# CdTe (zinc blende) and the biaxial strain in the (111) plane needed for a target volume per atom

At which biaxial strain in the (111) plane does the volume per atom of CdTe (zinc blende) reach 35.919 Å³, within 0.080 Å³? Calculations with r2SCAN in VASP answer this. Only the settings -1, 0, +1 and +2 % are available for calculation.

The first run, at 0 %, gives 35.258 Å³. So far the result is too low, and physics points the way: stretching a crystal usually gives it more volume. The search therefore tries +1 % and obtains 35.677 Å³. A linear estimate from the last two results points to about +1.6 %. We run the closest setting, +2 %, and get 36.099 Å³. Between +1 % and +2 %, which are adjacent settings, the result passes through 35.919 Å³ somewhere, but neither setting lands close enough. +2 % gets nearest, at 36.099 Å³. A straight-line estimate places the crossing at about +1.6 %.